### Finding the biaxial strain in the (110) plane that gives Cd2SO (P4/mmm) a chosen density

At which biaxial strain in the (110) plane does the density of Cd2SO (P4/mmm) reach 6.83 g/cm³, to within 0.01 g/cm³? We answer this with PBEsol calculations in the unnamed plane-wave code. We can run the calculations at -1, -0.5, 0, +0.5 and +1 %, and at no other settings.

Our first run is at +0.5 %. It yields 6.86 g/cm³. So far the result is too high, and stretching a crystal usually lowers its density. That points to +1 % as the next setting. It gives 6.83 g/cm³. This result is close enough to 6.83 g/cm³, so we stop here.